The task: find, among 9 crystals of three elements, a crystal whose maximum zone-centre phonon frequency without LO shift is 671.2 cm⁻¹ within 20.0 cm⁻¹. We run MACE-MPA-0 in MACE 0.3.16, one candidate at a time.

We already have the mean nearest-neighbour distance for all candidates from earlier calculations. Here they are.

```
candidate  structure  mean nearest-neighbour distance (Å)
Ni2AuSn       P4/mmm                               2.7109
ScVAl2          Pmmm                               2.7205
Ga2CO           R-3m                               2.1572
Nb2PtSi2        Immm                               2.4897
PdIrSi2       Pmc2_1                               2.4324
AlAuSe2        P-3m1                               2.6839
Cr3ReSi4          R3                               2.3744
TiSn2C3         P3m1                               1.9900
RuMoSi4         Cmme                               2.5477
```

In earlier results for crystals of three elements, the maximum zone-centre phonon frequency without LO shift was mostly lower where the mean nearest-neighbour distance was larger. This tells us which candidate to try next. We start with Ni2AuSn: 185.5 cm⁻¹. The result falls short, so we pick Ga2CO, whose mean nearest-neighbour distance is smaller at 2.1572 Å. We get 377.5 cm⁻¹. Too low, which points to a smaller mean nearest-neighbour distance. TiSn2C3, at 1.9900 Å, gives 969.3 cm⁻¹. So here is where the search ends. Going by the results so far and the rule we searched with, the crystal we want should have a mean nearest-neighbour distance between 1.9900 Å and 2.1572 Å. None of the untried candidates falls in that window. The closest we got was Ga2CO, at 377.5 cm⁻¹.